At which pressure does the lattice parameter c of Cu3SbS4 (I-42m) come to 10.25 Å, within 0.02 Å? This is determined from PBEsol calculations carried out in VASP. Calculations can be carried out only at 0, 4, 8 and 12 GPa.

At 0 GPa, the first calculation yields 10.65 Å. The current value is too high. It is known that pressure usually shortens the lattice parameters. The search therefore moves to 4 GPa, which yields 10.49 Å. The change was in the right direction but insufficient, so the next run is made further on, at 8 GPa. It yields 10.35 Å. Linear estimation from the last two results places the target near 10.9 GPa. The closest setting available is 12 GPa, where the value is 10.24 Å. The target, 10.25 Å, is thus reached within the tolerance after four runs.